One at a time, 11 crystals of space group P4/mmm are calculated with PBEsol in VASP until one reaches a volume per atom of 7.2 Å³, within 0.6 Å³. For guidance, the mean atomic mass of each candidate is given here.

\begin{tabular}{lr}
\hline
candidate & mean atomic mass (u) \\
\hline
ZrTi & 69.55 \\
NaLu & 98.98 \\
CdPbCl4 & 76.90 \\
ZrAu & 144.10 \\
SrZrO3 & 45.37 \\
ScPbBr5 & 93.10 \\
K4Mg3CuF12 & 26.04 \\
Cu2O3 & 35.02 \\
Hf2PbN4 & 88.60 \\
CaSiH6 & 9.28 \\
FePt & 125.46 \\
\hline
\end{tabular}

Within crystals of space group P4/mmm, earlier results indicate that the volume per atom is mostly larger where the mean atomic mass is higher. This guides which candidate comes next.

First calculated is ZrTi: 19.5 Å³. The value exceeds the target, which points to a lower mean atomic mass. CaSiH6, with 9.28 u, gives 7.0 Å³. That matches the target of 7.2 Å³, so this is the crystal sought. The search ends after two runs.